This search looks for a crystal with a volume per atom of 27.122 Å³, within 0.900 Å³, among 10 crystals that contain antimony. Each candidate is calculated separately with PBE as implemented in VASP. For each candidate, the mean atomic mass is known in advance. The values are as follows.

| candidate | structure | mean atomic mass (u) |
|---|---|---|
| MgGeSbN | P3m1 | 58.2 |
| NaSbP2 | Fd-3m | 51.7 |
| BSbP2 | P-4m2 | 48.6 |
| PtGeSb2TeSe4 | Cm | 106.1 |
| HfZnSb | half-Heusler | 121.9 |
| Zn2Co12Sb3P4 | P-6 | 63.2 |
| GaSb | rock salt | 95.7 |
| CdFeCoSb2P6O24 | R3 | 29.7 |
| Y4SbClO4 | P2/m | 57.7 |
| NbSbTe8 | P422 | 123.5 |

Among crystals that contain antimony, a higher mean atomic mass has in earlier results mostly gone with a larger volume per atom, and the choice is made accordingly. The first candidate is Y4SbClO4, with a calculated volume per atom of 18.471 Å³. The result is too low. The next candidate therefore has a higher mean atomic mass: PtGeSb2TeSe4, at 106.1 u, which gives 26.498 Å³. The value is within the tolerance of the target, so this is the crystal that was looked for, and two runs were needed.